We want the biaxial strain in the (001) plane at which LaP (rock salt) has a volume per atom of 27.143 Å³, give or take 0.100 Å³, and find it with PBEsol in GPAW. Only the settings -3, -1.5, 0, +1.5 and +3 % are available for runs.

A first calculation at 0 % yields 26.741 Å³.

So far the result is too low, and we know that stretching a crystal usually gives it more volume. That points to +3 % as the next setting. It gives 28.124 Å³.

From a straight line through the last two runs, the target should lie near +0.9 %. A run at +1.5 %, the nearest setting on offer, gives 27.428 Å³.

None of the available settings is within the tolerance. The target, 27.143 Å³, falls between the results for 0 % and +1.5 %, and these two are neighbours. Of the two, +1.5 % is closer, with 27.428 Å³. Drawing a straight line between the two results gives about +0.9 % for the target.